Target: a density of 4.150 g/cm³ for FeCO3 (R-3c), within 0.005 g/cm³. The setting varied is biaxial strain in the (0001) plane, and each run is carried out with PBEsol in Quantum ESPRESSO. No intermediate settings are available, as runs are limited to -1.6, -0.8, 0, +0.8 and +1.6 %.

Starting at 0 % gives a value of 4.096 g/cm³. At this point the result is too low. It is known that stretching a crystal usually lowers its density, so the search moves to -0.8 %, obtaining 4.122 g/cm³. Drawing a straight line through the two most recent points suggests about -1.66 %. The closest setting that can be used is -1.6 %, yielding 4.147 g/cm³. As this falls within the tolerance, the search is complete after three runs.

For reference, the runs are tabulated below in the sequence in which they were made.

| strain (%) | density (g/cm³) |
|---|---|
| 0 | 4.096 |
| -0.8 | 4.122 |
| -1.6 | 4.147 |